# A search among crystals that contain nickel for a chosen effective electron mass

The task is to find, among 11 crystals that contain nickel, one with an effective electron mass of 0.542 mₑ, within 0.030 mₑ. Candidates are calculated one after another with PBE in CP2K 2026.2. The atomic positions and cell shapes had already been relaxed with PBEsol, not with the method used for these calculations.

For each candidate, the band gap is available from earlier calculations:

\begin{tabular}{lrr}
\hline
candidate & structure & band gap (eV) \\
\hline
Hf2NiPtGe2 & R3m & 0.82 \\
Ti2NiPtSn2 & R3m & 0.69 \\
TiNiSi & half-Heusler & 0.81 \\
ZrNiSn & half-Heusler & 0.56 \\
Hf2NiPtSn2 & R3m & 0.65 \\
ZrTiNi2Sn2 & P-4m2 & 0.51 \\
HfNiSi & half-Heusler & 0.74 \\
Zr2NiPtSn2 & R3m & 0.77 \\
CsRbNiF6 & F-43m & 1.82 \\
GeNi2O4 & spinel & 1.00 \\
TiNiSn & half-Heusler & 0.50 \\
\hline
\end{tabular}

We can use a trend from earlier results for crystals that contain nickel: those with a larger band gap mostly show a larger effective electron mass.

We start with Zr2NiPtSn2, which gives 0.881 mₑ.

The value is too high. Hf2NiPtSn2, whose band gap is smaller at 0.65 eV, comes next and gives 0.800 mₑ.

Since the result is above the target, the next candidate should have a smaller band gap. We choose ZrNiSn (0.56 eV), which gives 0.547 mₑ.

This crystal therefore meets the target of 0.542 mₑ, and the search is complete.